## Searching crystals of four elements for a target density

This section looks for a crystal among 10 crystals of four elements whose density is 7.38 g/cm³, within 0.10 g/cm³. Candidates are calculated one after another with MACE-MPA-0+D3(BJ) in MACE. For each candidate, the table gives the mean atomic mass, which is known beforehand.

| candidate | mean atomic mass (u) |
|---|---|
| Ba3Si6N2O12 (P-3) | 35 |
| Ca2SnPbO6 (Fm-3m) | 50 |
| Bi2SI2O (P-4m2) | 120 |
| Li2TaNbO6 (C2) | 38 |
| ZrHf2TiS8 (P2/m) | 63 |
| InSb3Te4Se2 (Cm) | 115 |
| SiGe2SnO8 (Imm2) | 35 |
| Al4Te2SeS (P3m1) | 59 |
| Na2CaZrO4 (P-1) | 30 |
| CdPbSeS (R3m) | 108 |

Among crystals of four elements, a higher mean atomic mass has mostly gone with a higher density in earlier results, and the search uses this as a guide.

Starting with Na2CaZrO4, the calculation gives 3.85 g/cm³.

That is too low, so a crystal with a higher mean atomic mass comes next: Bi2SI2O, with 120 u. It gives 7.34 g/cm³.

That makes it the crystal sought, and the search stops after two runs.